The aim is to find, among 8 crystals of space group R-3m, one whose degree of spin polarisation near the Fermi level equals 78.5 % within 2.0 %. Candidates are calculated one at a time with PBEsol, using SIESTA 5.4.2. The crystal structures had been relaxed with PBE before these calculations. The table below gives the known mean atomic mass for every candidate.

```
candidate   mean atomic mass (u)
Al4Co                       33.4
Mn2CdFe4Ge                  64.8
KTiS2                       37.8
NiPt                       126.9
Mn2CdFe4Sn                  70.5
ZnNi4                       60.0
NiPd                        82.6
Mn2CdFe4Pb                  81.6
```

Among crystals of space group R-3m, a higher mean atomic mass mostly goes with a higher degree of spin polarisation near the Fermi level, according to earlier results. The search uses this trend.

As the first candidate, KTiS2 has a degree of spin polarisation near the Fermi level of 52.9 %.

Since the result falls short of the target, the next candidate has a higher mean atomic mass. This is Mn2CdFe4Sn (70.5 u), which gives 42.4 %.

Against the rule of thumb, Mn2CdFe4Sn leads away from the target, indicating that the mean atomic mass alone does not decide the result. We continue the search. Being below the target, the result calls for a higher mean atomic mass. The next candidate, NiPd at 82.6 u, gives 79.5 %.

With a result matching 78.5 %, this crystal is the one sought, identified after three runs.